Using SIESTA 5.4.2 with AM05, we calculate the mean nearest-neighbour distance of 8 crystals that contain titanium one at a time, until one reaches 2.3660 Å within 0.0200 Å. For guidance, the known mean atomic mass of every candidate is listed here.

```
candidate     structure  mean atomic mass (u)
SrTiO3             Amm2                  36.7
Ti2W3              C2/m                 129.5
TiNiGe     half-Heusler                  59.7
Hf5TiN6          P4/mmm                  85.4
TiZn            WC type                  56.6
LiTi2S4          spinel                  33.0
BaTiS3             P4mm                  56.3
Ti2SnO6            C222                  34.5
```

Guiding the search is a trend seen earlier in crystals that contain titanium, whose members with a higher mean atomic mass mostly show a larger mean nearest-neighbour distance.

A first run on TiZn yields 2.6956 Å.

Too high. Moving to a lower mean atomic mass, we try LiTi2S4 (33.0 u) and get 2.3579 Å.

Here the search ends, since this is the crystal that was looked for.